We want to find the strain along [001] under uniaxial stress at which Ni8Si3Ge (Pm) has a mean nearest-neighbour distance of 2.3068 Å, give or take 0.0020 Å. To get there, we run PBE in VASP 6.6.1. The runs are limited to -3.6, -2.4, -1.2 and 0 %, with nothing in between.

First try: 0 %, which gives 2.3326 Å. The value so far is too high, and we know that stretching a crystal usually moves its atoms apart. That points us to −2.4 %, which gives 2.3079 Å. This is close enough to 2.3068 Å, within the tolerance, so the search is done after two runs.